Among 14 crystals that contain bromine, we look for a maximum zone-centre phonon frequency without LO shift of 553.64 cm⁻¹, within 8.00 cm⁻¹. One candidate at a time, PBEsol calculations in VASP give the maximum zone-centre phonon frequency without LO shift.

For each candidate we already know the mean atomic mass, as listed below.

```
candidate         structure  mean atomic mass (u)
BaPbBr6                R-3m                   103
Ag2SnBr6              Fm-3m                    90
Cs3BrCl2              P-6m2                    92
Na2BrCl                R-3m                    40
KBrF6                   R-3                    29
CsBr              rock salt                   106
RbCdBr3    cubic perovskite                    88
CsMgBr3            P6_3/mmc                    79
Ca2AsBr               P-6m2                    59
K4Br3Cl               Im-3m                    54
CsCdBr3            P6_3/mmc                    97
MgBr2                rutile                    61
In4BrCl3             P4/mmm                    81
CsZnBr3            P6_3/mmc                    88
```

Earlier results for crystals that contain bromine suggest a rule of thumb. If the mean atomic mass is higher, the maximum zone-centre phonon frequency without LO shift is mostly lower, and this steers the search.

We begin with MgBr2 and obtain a maximum zone-centre phonon frequency without LO shift of 278.79 cm⁻¹. This is too low, so we move to a crystal with a lower mean atomic mass: KBrF6, with 29 u. It gives 556.78 cm⁻¹. This crystal matches the target of 553.64 cm⁻¹, and the search ends.